For CdF2 (fluorite), the pressure is sought at which the volume per atom comes to 12.18 Å³ (within 0.06 Å³). The runs use PBEsol in Quantum ESPRESSO. The accessible settings are limited to 0, 3, 6, 9 and 12 GPa.

The search starts at 6 GPa, which gives 12.45 Å³. 12 GPa is chosen next, because the value is too high and pressure lowers the volume per atom. It gives 11.96 Å³. Drawing a straight line through the last two results puts the target near 9.3 GPa. The run at 9 GPa, the nearest setting, gives 12.19 Å³. The target 12.18 Å³ is met within the tolerance, and the search ends.

Summary of all runs, in chronological order:

| pressure (GPa) | volume per atom (Å³) |
|---|---|
| 6 | 12.45 |
| 12 | 11.96 |
| 9 | 12.19 |